Here we search among crystals. There are 10 crystals of space group Pnc2 to choose from. We want a density of 6.29 g/cm³ (within 0.09 g/cm³). Each calculation uses VASP with r2SCAN and covers one candidate. To guide the choice, we use the mean atomic mass. It is known for all candidates, as listed below.

| candidate | mean atomic mass (u) |
|---|---|
| GeSnO4 | 43 |
| CdWSe4 | 102 |
| WSiO4 | 46 |
| TiSnO4 | 38 |
| ZnWSe4 | 94 |
| ZrSnO4 | 46 |
| HfSnO4 | 60 |
| TaNbAl2O8 | 38 |
| VSnO4 | 39 |
| SnSiO4 | 35 |

For crystals of space group Pnc2, past results show a trend. When the mean atomic mass is higher, the density is mostly higher as well. We let this guide the search. We start with TiSnO4. The result is 5.72 g/cm³. To bring the value up, the next candidate has a higher mean atomic mass: ZrSnO4 (46 u). The result is 6.21 g/cm³. We have found the crystal we were looking for. The search is over.